We want the strain along [1-100] under uniaxial stress at which the volume per atom of Al6GaP7 (R3m) reaches 21.82 Å³, within 0.02 Å³, and we find it with GFN1-xTB calculations in tblite. We can only run calculations at 0, +1, +2 and +3 %, so those are the settings we have to work with.

Our first try is at 0 %, and it comes out at 21.58 Å³.

Right now we are too low. Here the physics helps: stretching a crystal usually gives it more volume. That points us to +2 %, which gives 21.81 Å³.

This one lands close enough to 21.82 Å³, inside the tolerance, and the search ends.